At which biaxial strain in the (0001) plane does the mean nearest-neighbour distance of AlB2PN2 (P3m1) reach 1.644 Å, within 0.001 Å? We answer this with PBEsol calculations in VASP. The calculations cover only the settings -1.5, -0.75, 0, +0.75 and +1.5 %.

A first calculation at +1.5 % returns 1.656 Å. So far the value is too high. Given that stretching a crystal usually moves its atoms apart, the search turns to 0 %, where the calculation yields 1.650 Å. Drawing a straight line through the last two results, we expect the target at about -1.50 %. The nearest setting we can use is -1.5 %, which yields 1.644 Å. This meets the target 1.644 Å within the tolerance and ends the search after three runs.